## The pressure at which MnNiSb (half-Heusler) reaches a target maximum atomic spin moment

We search for the pressure that sets the maximum atomic spin moment of MnNiSb (half-Heusler) to 3.488 μB within 0.008 μB. Each run uses PBEsol in FLEUR. Calculations are available only at 0, 5, 10, 15 and 20 GPa.

We start at 0 GPa. This gives 3.530 μB. The opening run, at an extreme setting, returns too high a value. This leaves settings on one side only. With 5 GPa, the result is 3.487 μB.

The search is complete after two runs, as this result lies within the tolerance. The exact value 3.488 μB corresponds to roughly 4.88 GPa, by interpolation between the runs.